The question was at which biaxial strain in the (0001) plane the mean nearest-neighbour distance of MoTeSe (P-6m2) would be 2.6419 Å, with a tolerance of 0.0010 Å. It was answered by runs with rev-vdW-DF2 in Quantum ESPRESSO 7.5. At no setting other than 0, +1.2, +2.4 and +3.6 % was a run possible.

Starting at +2.4 %, the calculation returned 2.6585 Å. The value so far was too high. Since stretching a crystal usually moves its atoms apart, the next run used +1.2 %, which gave 2.6498 Å. The straight line through the two most recent results crossed the target near +0.1 %. At 0 %, the nearest available setting, the result was 2.6418 Å. This was within the tolerance, and the search ended.